**TlCl (CsCl type): finding the uniaxial strain along z that gives a target pressure**

We sought the uniaxial strain along z at which the pressure of TlCl (CsCl type) reaches -0.63 GPa, within 0.04 GPa. The pressure was calculated with PBE in the unnamed code. Only -3, -2, -1.5, -1, +0.5, +1, +1.5, +2, +2.5 and +3 % are available as settings for the runs.

We started at -3 %. This gives 0.72 GPa. The current result is too high. Because stretching a crystal lowers the pressure in it, the search moved to +0.5 %, which gave -0.11 GPa. The linear estimate is +2.69 %. The nearest setting we can use is +2.5 %. It gives -0.52 GPa. A straight line through the last two runs points to about +3.04 %. The run at +3 %, the nearest setting, gives -0.61 GPa. This meets the target within the tolerance. The search required four runs.

Each run from the steps above is given in the table below, in the order performed.

| strain (%) | pressure (GPa) |
|---|---|
| -3 | 0.72 |
| 0.5 | -0.11 |
| 2.5 | -0.52 |
| 3 | -0.61 |